This search determines the biaxial strain in the (100) plane that gives TiMoN2 (Pmm2) a mean nearest-neighbour distance of 2.144 Å within 0.001 Å. Each run is a PET-OMat-S calculation in UPET 0.3.1. The available settings are limited to -1, 0, +1 and +2 %.

The first run, at 0 %, gives 2.151 Å.

The value so far is too high. Since stretching a crystal usually moves its atoms apart, the next setting is −1 %, which gives 2.144 Å.

The result lies close enough to the target of 2.144 Å, so no further run is needed.